We run SIESTA with PW91 on LiNiO2 (R-3m) and change the biaxial strain in the (0001) plane until the Fermi velocity lands on 1.561 ×10⁵ m/s, within 0.005 ×10⁵ m/s. The structures we start from come out of an earlier relaxation with PBE, not with the method used here. We can only run calculations at -1.5, -0.75, 0, +0.75 and +1.5 %, so those are the settings we have to work with.

At −1.5 %, our first calculation gives 1.668 ×10⁵ m/s.

Starting at an end of the range, we get a value that is too high. That leaves one direction to search in. 0 % comes next and gives 1.609 ×10⁵ m/s.

Fitting a straight line to the last two results, we land at roughly +1.22 %. The closest setting is +1.5 %, and there we get 1.562 ×10⁵ m/s.

We now hit 1.561 ×10⁵ m/s within the tolerance, which finishes the search after three runs.